# Searching crystals of two elements for a target Young's modulus

Among 10 crystals of two elements, we search for a Young's modulus of 363.25 GPa, with a tolerance of 10.00 GPa. The Young's modulus is calculated for one candidate after another, with r2SCAN in the unnamed plane-wave code. We already have the mean nearest-neighbour distance for each candidate from earlier calculations. Here they are.

```json
[
  {"candidate": "Ta3Si", "structure": "Pm-3n", "mean nearest-neighbour distance (Å)": 2.6242},
  {"candidate": "TaW2", "structure": "I4/mmm", "mean nearest-neighbour distance (Å)": 2.7544},
  {"candidate": "YSb", "structure": "rock salt", "mean nearest-neighbour distance (Å)": 3.1037},
  {"candidate": "ScAl3", "structure": "Cu3Au type", "mean nearest-neighbour distance (Å)": 2.8887},
  {"candidate": "NbMo", "structure": "P2_1/m", "mean nearest-neighbour distance (Å)": 2.7426},
  {"candidate": "SiSn", "structure": "P-6m2", "mean nearest-neighbour distance (Å)": 2.4867},
  {"candidate": "MoN", "structure": "NiAs type", "mean nearest-neighbour distance (Å)": 2.1714},
  {"candidate": "WP", "structure": "WC type", "mean nearest-neighbour distance (Å)": 2.4565},
  {"candidate": "WN2", "structure": "P-6m2", "mean nearest-neighbour distance (Å)": 1.6401},
  {"candidate": "In2Ru", "structure": "P4/mmm", "mean nearest-neighbour distance (Å)": 2.7393}
]
```

Earlier results for crystals of two elements show a trend. Those with a larger mean nearest-neighbour distance mostly have a lower Young's modulus. I used this to choose the next candidate. The first candidate is ScAl3. Its Young's modulus comes out as 183.45 GPa. That value is too low. We move to a smaller mean nearest-neighbour distance and take SiSn, whose mean nearest-neighbour distance is 2.4867 Å. The result is 101.94 GPa. SiSn did not behave as expected. Its result is further from the target. This shows that mean nearest-neighbour distance is not the only factor. We keep searching. Since the result is too low, we look for a smaller mean nearest-neighbour distance. WN2 has 1.6401 Å. Its result is 596.85 GPa. A linear estimate from the last two results gives a mean nearest-neighbour distance of about 2.0397 Å. MoN is the closest of the remaining candidates, with 2.1714 Å. It gives 358.31 GPa. This result is within the tolerance, so the search is over. This is the crystal we wanted.